## Matching a prescribed density within a set of crystals of space group P2/m that contain sulfur

Which of 10 crystals of space group P2/m that contain sulfur has a density of 4.744 g/cm³, within 0.100 g/cm³? I calculate the density candidate by candidate with rev-vdW-DF2 in VASP 6.6.1. The table lists the known mean atomic mass of each candidate.

| candidate | mean atomic mass (u) |
|---|---|
| HfVTe2S2 | 91 |
| TaPt2SnS8 | 79 |
| ZrMoS4 | 53 |
| Sn2Se3S | 84 |
| TaPtS4 | 84 |
| ZrWS4 | 67 |
| ZrSeS | 67 |
| PtWS4 | 85 |
| PtReS4 | 85 |
| ZrPdS4 | 54 |

Earlier results for crystals of space group P2/m that contain sulfur show that those with a higher mean atomic mass mostly have a higher density. I use this to guide the choice of the next candidate. For the first candidate, ZrMoS4, the result is 4.510 g/cm³. Since the result falls short of the target, I choose ZrPdS4, with a higher mean atomic mass of 54 u. It yields 4.489 g/cm³. The result for ZrPdS4 moved away from the target, against the rule of thumb. The mean atomic mass is clearly not all that counts. I continue the search. Since the result falls short of the target, I choose ZrSeS, with a higher mean atomic mass of 67 u. It yields 4.693 g/cm³. This crystal is the one I was looking for, so the search ends here.